Finding a target mean nearest-neighbour distance among crystals of space group Pmma

We search among 11 crystals of space group Pmma for one with a mean nearest-neighbour distance of 2.758 Å. A difference of 0.030 Å is allowed. Each candidate is calculated in turn with PBE in VASP. For each candidate we already know the mean atomic mass:

```
candidate  mean atomic mass (u)
HfNiSi2                    73.3
WMoO5                      51.4
HfPdSi2                    85.3
IrW                       188.0
InAgO2                     63.7
Ti2AlBi                    82.9
ZrTiCu2                    66.5
LiSbO2                     40.2
TaNbCN                     75.0
HfPtSi2                   107.4
HfSiO4                     45.1
```

Earlier results hold a useful hint for crystals of space group Pmma. Those with a higher mean atomic mass tend to have a larger mean nearest-neighbour distance. So the mean atomic mass guides the search.

We start with HfPdSi2. The result is 2.574 Å. The result is too low. A crystal with a higher mean atomic mass should help. We choose HfPtSi2, at 107.4 u, and get 2.572 Å. This goes against our guide. The result for HfPtSi2 is further from the target. Clearly the mean atomic mass does not decide everything. The search goes on. Since the result falls short of the target, the next candidate should have a higher mean atomic mass. IrW is chosen (188.0 u), and 2.739 Å is obtained. It is within the tolerance, so the search ends with this crystal.